We look for the share of Ge replaced by Si that brings the bulk modulus of PdPtGe2 (Pmc2_1) to 165.66 GPa, within 1.00 GPa, using MACE-MPA-0 calculations in MACE 0.3.16. Only the settings 25, 50, 75 and 100 % are available for calculation.

Starting at 50 %, we get 143.75 GPa.
The value falls short, but a single point gives no direction. A second run at 25 % yields 136.84 GPa.
The result moved away from the target, so we go the other way, to 75 %, which returns 156.04 GPa.
Still short of the target, we push on to 100 %, which returns 166.18 GPa.
The value falls inside the tolerance around the target, which ends the search after four runs.